The aim is to find the shear strain between [001] and [010] that brings the band gap of BaTiO3 (Amm2) to 4.385 eV with a tolerance of 0.020 eV. Calculations are carried out at the HISS+SOC level in the unnamed plane-wave code. The geometries used here were obtained from earlier relaxations with HSE06. The settings considered here are limited to 0, +1.8, +3.6 and +5.4 %.

An initial run at 0 % yields 4.598 eV. The starting setting lay at the end of the available range and produced a value that was too high. Only settings on one side are thus admissible, and +1.8 %, tested next, gives 4.505 eV. A straight line through the last two runs reaches the target at approximately +4.1 %. The nearest available setting, +3.6 %, gives 4.386 eV. As this matches 4.385 eV within the tolerance, the procedure is complete after three runs.

The runs are tabulated below in the order in which they were made.

```
strain (%)	band gap (eV)
0	4.598
1.8	4.505
3.6	4.386
```